The task is to find the biaxial strain in its plane at which PbPS3 (single layer) has a minimum direct gap of 2.250 eV, to within 0.030 eV. The answer is sought through LAK calculations in VASP. Structural relaxation had been carried out earlier with PBE. The available runs are limited to the settings 0, +1, +2 and +4 %.

The initial run is made at 0 % and gives 2.765 eV. At the extreme setting used first, the value was too high. This leaves only the settings on one side to be tried. The run at +2 % gives 2.526 eV.

Drawing a straight line through the two latest results gives roughly +4.3 %. The run is made at +4 %, the nearest available, and returns 2.232 eV. This falls within the tolerance of the target, so the search ends.